What biaxial strain in the (001) plane puts the volume per atom of Sn (diamond) at 34.497 Å³? Within 0.040 Å³ is good enough. We try settings one by one with PET-OMAD-S in UPET. The choices are -3, -2, -1 and 0 %. Those are the only settings we can run.

We start at -3 %. That gives 33.895 Å³.

Our value is too low. Because stretching a crystal usually gives it more volume, the next step is -1 %. It gives 34.473 Å³. This one is within the tolerance. So we are finished. It took two runs.